The aim is to find, among 13 crystals of space group P6_3mc, one with a minimum direct gap of 4.5 eV, to within 0.2 eV. Candidates are calculated one after another with PBEsol, using VASP 6.6.1. For each candidate, the mean nearest-neighbour distance is already available from earlier work. The table lists them.

```
candidate  mean nearest-neighbour distance (Å)
CdPbSe2                                   2.70
AlGa2P3                                   2.36
AlGa2Sb3                                  2.65
LiCSN                                     1.48
TiSi2C3                                   1.91
NaTlO                                     2.35
ZnS                                       2.32
AlGa2N3                                   1.92
AlGa2As3                                  2.45
Zn2CdS3                                   2.35
Al2BN3                                    1.72
KZnSb                                     2.89
BaNiO3                                    2.06
```

The choice is guided by a trend seen earlier for crystals of space group P6_3mc. Those with a larger mean nearest-neighbour distance mostly show a smaller minimum direct gap. First calculated: AlGa2Sb3, giving 0.2 eV. The value falls short, so the next choice is LiCSN, with a smaller mean nearest-neighbour distance of 1.48 Å. It comes out at 4.4 eV. This crystal is the one that was looked for, so the search stops here.